How the mean nearest-neighbour distance of Pt2Se3S (Cm) depends on biaxial strain in the (100) plane

At what biaxial strain in the (100) plane does the mean nearest-neighbour distance of Pt2Se3S (Cm) come to 2.4821 Å, to within 0.0010 Å? I looked for it with PBE+D3(BJ), run in VASP. The settings available to me are -1.6, -0.8, 0, +0.8 and +1.6 %, and nothing in between.

At 0 %, the first result is 2.4669 Å.

The current value is too low. The relevant fact here is that stretching a crystal usually moves its atoms apart. Following it, the next setting is +0.8 %. That run gives 2.4740 Å.

The linear estimate from the last two runs is about +1.71 %. I used +1.6 %, the closest setting, and got 2.4814 Å.

This is close enough to 2.4821 Å. The search ends after three runs.